## Exercise: finding a target band gap among crystals that contain iodine

Using GPAW with revPBE, we calculate the band gap of 10 crystals that contain iodine, one at a time, looking for a value of 0.90 eV within 0.05 eV. Structural relaxation was done beforehand, with PBE. We already know the mean atomic mass of all the candidates. The values are listed below.

| candidate | mean atomic mass (u) |
|---|---|
| Cs2SnPbI6 (P4/mmm) | 135 |
| Cs2SnI4Br2 (I4/mmm) | 117 |
| Cd4P6ICl (C2) | 66 |
| Cs2RbPb3I9 (P-3m1) | 141 |
| Cs2TlPb3I9 (P-3m1) | 149 |
| Cs2NaPb3I9 (P-3m1) | 137 |
| In2GeI3Cl3 (R3m) | 88 |
| Cs2LiPb3I9 (P-3m1) | 136 |
| Cs2AlCuI6 (P4/mmm) | 112 |
| K2SnI6 (P4/mnc) | 106 |

Among crystals that contain iodine, a higher mean atomic mass has mostly gone with a larger band gap in earlier results. This helps us decide which candidate to try.

We start with Cs2RbPb3I9. Its band gap is calculated to be 1.47 eV.

Since the value is too high, we try Cs2SnI4Br2, whose mean atomic mass is lower at 117 u. The result is 0.50 eV.

From a straight line through the two most recent results, we need a mean atomic mass of about 127 u. Cs2SnPbI6, with 135 u, is the closest of the remaining candidates and gives 0.87 eV.

That is within the tolerance, so the search ends here after three runs.